We want the shear strain between [001] and [110] at which Cu3N (ReO3 type) has a band gap of 1.18 eV. A tolerance of 0.01 eV is allowed. The runs use PBEsol+U in the unnamed plane-wave code. Runs are possible only at 0, +1.8, +3.6 and +5.4 %.

The search begins at +1.8 %, where the value is 1.14 eV.

This is too low. One run does not show which way to go. So a second run is made at +5.4 %. It gives 1.04 eV.

Draw a straight line through the last two points. It hits the target near +0.4 %. The next run is at 0 % and gives 1.19 eV.

This is within the tolerance. The search ends after three runs.